Fe2CoNi (P4mm): volume per atom against strain along [100] under uniaxial stress

Aim: find the strain along [100] under uniaxial stress at which Fe2CoNi (P4mm) has a volume per atom of 10.85 Å³, within 0.01 Å³. Method: PBEsol, run in VASP 6.6.1. The choice is restricted to -0.75, 0, +0.75 and +1.5 %.

At 0 %, the first calculation gives 10.78 Å³. The value so far is too low. Since stretching a crystal usually gives it more volume, the next setting is +0.75 %, on the side this points to. It gives 10.82 Å³. A straight line through the two latest points meets the target at roughly +1.31 %. Next is +1.5 %, the nearest available, giving 10.85 Å³. This lies close enough to the target of 10.85 Å³, and the search stops after three runs.